### Which of the crystals of space group P3m1 has the required mean nearest-neighbour distance

The task is to find a crystal with a mean nearest-neighbour distance of 1.9307 Å, within 0.0300 Å, among 13 crystals of space group P3m1. The mean nearest-neighbour distance of each candidate is computed separately with GFN1-xTB in tblite.

For all candidates, the mean atomic mass is available beforehand:

| candidate | mean atomic mass (u) |
|---|---|
| Si5Ge3 | 44.79 |
| Si4SnC3 | 33.39 |
| Ga4AsP3 | 55.84 |
| TiGe3C4 | 39.23 |
| In4SbAs2P | 95.23 |
| GeSn5 | 111.03 |
| Si5GeC6 | 23.76 |
| AlIn2AsP2 | 65.58 |
| WMoSeS3 | 75.82 |
| AlIn3P3N | 59.80 |
| B3PN2 | 15.24 |
| Ga5InAsP5 | 57.77 |
| Si3Ge3SnC | 54.11 |

The choice is guided by a trend seen in earlier results for crystals of space group P3m1: a higher mean atomic mass mostly comes with a larger mean nearest-neighbour distance.

The first candidate is TiGe3C4. Its mean nearest-neighbour distance comes out as 1.9672 Å. The result exceeds the target. We therefore choose Si4SnC3, whose mean atomic mass is lower (33.39 u), and obtain 1.9628 Å. This result is too high. A crystal with a lower mean atomic mass is tried next. That is Si5GeC6, with a mean atomic mass of 23.76 u. It gives 1.9402 Å. The result meets the target of 1.9307 Å, so this is the crystal that was looked for.